Using VASP with PBEsol, the search determines the biaxial strain in the (0001) plane at which the in-plane stress of La2O3 (P6/mmm) equals -3.416 GPa, within a tolerance of 0.300 GPa. The available settings are -2, -1, +1 and +2 %, and runs at any other setting are not possible.

The first run, at -1 %, gives -1.718 GPa. The value obtained so far is too high. Because more stretching needs more tensile stress, the search moves to -2 %, which gives -3.480 GPa. The result is within the tolerance, so the workflow accepts it and stops the search.